# Control of the change in volume per atom of AlB3N4 (Imm2) by way of the pressure

This search looks for the pressure at which the change in volume per atom of AlB3N4 (Imm2) equals -6.530 %, with a tolerance of 0.400 %. The calculations are done with r2SCAN+D3(BJ) in VASP. No setting other than 1.5, 3, 4.5 and 6 GPa is available for a run.

Starting at 1.5 GPa, the calculation returns -3.862 %. A value too high at the extreme setting leaves settings on one side only. Of these, 4.5 GPa comes next. Its result is -8.998 %. The last two runs, joined by a straight line, meet the target near 3.1 GPa. Of the available settings, 3 GPa is closest. It gives -6.716 %. This is within the tolerance, and the search ends.